This section looks for a surface energy of 1.9 J/m², within 0.1 J/m², among 10 films with (001) faces that contain boron. We compute the surface energy of each candidate separately, with SevenNet-0 in SevenNet 0.13.0. The mean nearest-neighbour distance of each candidate is known from earlier calculations. The values are listed below.

| candidate | crystal structure | film | mean nearest-neighbour distance (Å) |
|---|---|---|---|
| NiB(001) | Cmcm | 5.9 Å | 1.881 |
| CoWB(001) | Pnma | 6.6 Å | 2.151 |
| Fe2MoB4(001) | Immm | 6.3 Å | 1.947 |
| FeB(001) | Pnma | 4.0 Å | 1.893 |
| ScBN2(001) | C2/m | 4.9 Å | 1.641 |
| VB(001) | Cmcm | 10.4 Å | 2.003 |
| Mg2MnB6(001) | C2/m | 6.1 Å | 1.876 |
| CoB(001) | Pnma | 5.8 Å | 1.926 |
| ThB12(001) | Fm-3m | 7.6 Å | 1.730 |
| MnB(001) | Pnma | 6.2 Å | 1.952 |

Earlier results for films with (001) faces that contain boron show that those with a larger mean nearest-neighbour distance mostly have a higher surface energy. This guides the choice of candidate. First comes CoWB(001). Its result is 3.9 J/m². This lies above the target. We therefore try Mg2MnB6(001), whose mean nearest-neighbour distance is smaller, at 1.876 Å. Its result is 1.6 J/m². From the last two results, a linear estimate gives a mean nearest-neighbour distance of about 1.912 Å. Among the remaining crystals, CoB(001) is nearest, at 1.926 Å. The calculation gives 2.7 J/m². By a straight line through the last two results, the target needs a mean nearest-neighbour distance of about 1.890 Å. We pick FeB(001), whose mean nearest-neighbour distance of 1.893 Å is closest. It gives 2.6 J/m². Since the result is too high, NiB(001) comes next. Its mean nearest-neighbour distance of 1.881 Å is smaller. The calculation gives 1.9 J/m². This is the crystal that was sought.